For Si4Ge5C3 (Cm), runs with PBE in VASP 6.6.1 were used to locate the share of Ge replaced by Sn that gives a density of 4.87 g/cm³ ± 0.02 g/cm³. Calculations are available only at the following settings: 0, 20, 60, 80 and 100 %.

At 80 %, the initial calculation yields 4.95 g/cm³. This is above the target. Since one run does not show which direction to take, a second run is made at 20 %, giving 4.53 g/cm³. On a straight line through the last two results, the target lies at approximately 69 %. At 60 %, the closest available setting, the value is 4.83 g/cm³. The search ends without a match. Settings 60 % and 80 % are neighbours, and their results bracket 4.87 g/cm³, yet both fall outside the tolerance. Linear interpolation places the target at roughly 67 %. The nearest result is that of 60 %, namely 4.83 g/cm³.